Using PET-OMAD-S in UPET, we calculate the surface energy of 13 films that contain sulfur one after another until one reaches 0.499 J/m² within 0.020 J/m².

We collect the mean nearest-neighbour distance of the candidates, taken from earlier calculations, in the following table.

| candidate | crystal structure | film | mean nearest-neighbour distance (Å) |
|---|---|---|---|
| ZnS(110) | zinc blende | 11.6 Å | 2.28 |
| MgS2(11-20) | R-3m | 15.9 Å | 2.24 |
| Zn5TeSe2S2(100) | Imm2 | 8.0 Å | 2.36 |
| GaInS3(010) | Cc | 10.0 Å | 2.27 |
| Ge2SnSe2S(11-20) | P3m1 | 5.9 Å | 2.50 |
| TaInSe2S2(001) | P2_1/c | 9.5 Å | 2.44 |
| Zn2CdHgS4(11-20) | P3m1 | 9.8 Å | 2.34 |
| Rb2S3(100) | Cmc2_1 | 7.4 Å | 2.55 |
| Zn2SeS(11-20) | P3m1 | 3.9 Å | 2.28 |
| Sn5Se4S(11-20) | R-3m | 4.2 Å | 2.71 |
| Li2Bi2Se3S(100) | Imm2 | 5.6 Å | 2.60 |
| Hg5Te4S(100) | Imm2 | 9.1 Å | 2.66 |
| Cd3SeS2(010) | Imm2 | 18.8 Å | 2.51 |

The choice follows a trend from earlier results for films that contain sulfur: those with a larger mean nearest-neighbour distance mostly show a lower surface energy.

A first calculation for Zn2CdHgS4(11-20) gives 0.298 J/m². Since the result is too low, the next candidate has a smaller mean nearest-neighbour distance. For MgS2(11-20) (2.24 Å), we obtain 0.646 J/m². To bring the value down, we select ZnS(110), whose mean nearest-neighbour distance of 2.28 Å is larger, and obtain 0.507 J/m². This crystal therefore matches the target of 0.499 J/m², and the search stops after three runs.